For AlAgS2 (P3m1), the share of Al replaced by Ge is varied until the lattice parameter a is within 0.0020 Å of 3.5060 Å. All runs use PBEsol in CP2K. Runs exist for 0, 5.56, 11.11 and 25 % only. Other settings are not covered.

The first run, at 25 %, gives 3.5440 Å. The search started at an end of the setting range. That run gave a value above the target, so the remaining candidates all lie on one side of it. 11.11 % is next and gives 3.5259 Å. The previous step was too small. Going further, to 0 %, gives 3.5055 Å. This is within the tolerance, and the search ends.